## The mean nearest-neighbour distance of Cd3HgTe4 (P-43m) as a function of pressure

We want to find the pressure at which the mean nearest-neighbour distance of Cd3HgTe4 (P-43m) comes to 2.702 Å, to within 0.010 Å, and use Stillinger-Weber calculations in LAMMPS 22 Jul 2025 for this purpose. It is worth keeping in mind that the runs are limited to a fixed set of settings, namely 0, 2, 4 and 8 GPa.

We start at 8 GPa and obtain 2.661 Å. As pressure usually brings the atoms closer together, and the present value is too low, the search moves towards 4 GPa. With this setting we obtain 2.725 Å. The settings 4 GPa and 8 GPa are neighbours in the available range, and the target of 2.702 Å lies between their results, yet neither result falls within the tolerance. The closer of the two is 4 GPa, with 2.725 Å. A straight line between the two results reaches the target at about 5.4 GPa.